## The pressure at which TiCo2 (cubic Laves) reaches a chosen shortest interatomic distance

For TiCo2 (cubic Laves), the shortest interatomic distance is to be brought to 2.301 Å, within 0.002 Å, by choosing the pressure. Calculations with PBEsol in the unnamed code at different settings settle the question. Calculations are available only at -2, -1, 0, 0.3, 0.7, 1.5, 3, 5, 7.5 and 10 GPa, so the answer has to be chosen from among these settings.

We begin at 0 GPa and obtain 2.317 Å. We know that pressure usually brings the atoms closer together. With the value so far too high, this tells us to continue with 1.5 GPa, and that run yields 2.312 Å.

On a straight line through the last two points, the target lies at about 4.80 GPa. The closest setting we can use is 5 GPa, and there the result is 2.301 Å. That is close enough to the target, and the search is complete after three runs.